Crystals that contain barium screened by band gap

We look for a band gap of 4.72 eV, within 0.20 eV, among 12 crystals that contain barium. The band gap is calculated with PBE in Quantum ESPRESSO, one candidate at a time. The geometry of each crystal was relaxed earlier, using r2SCAN.

The mean atomic mass is already known for every candidate. Here it is:

```
candidate                  mean atomic mass (u)
Ba3Si6N2O12 (P-3)                          34.8
BaLaAuSi3 (Amm2)                           92.9
Ba3ZrTi2Se9 (P4mm)                         87.3
BaZrSe3 (P6_3/mmc)                         93.1
BaCu2S2 (I4/mmm)                           65.7
Ba3WSe6 (Fm-3m)                           107.0
BaTiFe2O6 (R3)                             39.3
Ba2SrSi6N2O12 (P3)                         32.6
BaSrTi2O6 (P4/mmm)                         41.7
BaZr2PbO6 (P4/mmm)                         62.3
BaSnO3 (cubic perovskite)                  60.8
Ba2N (R-3m)                                96.2
```

Earlier results give us a rule of thumb for crystals that contain barium. When the mean atomic mass is higher, the band gap is mostly smaller. This guides which candidate we try. First candidate: BaSrTi2O6. Its band gap is 1.83 eV. This is too low, so we go to a crystal with a lower mean atomic mass. That is Ba2SrSi6N2O12, with 32.6 u. Its result is 4.80 eV. That is close enough to 4.72 eV. This crystal is the one we wanted.